This search goes through 11 crystals of space group Cmmm one at a time, calculating the bulk modulus with PET-OMAD-S in UPET, until one reaches 206.72 GPa within 5.00 GPa.

Earlier calculations give the following values of volume per atom for the candidates.

| candidate | volume per atom (Å³) |
|---|---|
| Ti4Al3Ga | 15.6 |
| NbMo5 | 15.7 |
| Zr2Hf2CN3 | 11.8 |
| WMoSi4 | 13.3 |
| YScInN3 | 12.8 |
| TiTa | 17.0 |
| HfNbAl6 | 16.3 |
| TiMoS4 | 18.3 |
| LaYPt4Si4 | 17.9 |
| Sc7AlN8 | 10.8 |
| LaSc3N4 | 12.9 |

The choice is steered by earlier results for crystals of space group Cmmm, in which volume per atom and bulk modulus mostly move in opposite directions, a larger volume per atom going with a lower bulk modulus. We begin with Zr2Hf2CN3. Its bulk modulus is calculated as 240.72 GPa. Since that is too high, WMoSi4 is run next for its larger volume per atom (13.3 Å³). It gives 209.28 GPa. That is the one. Two runs in all.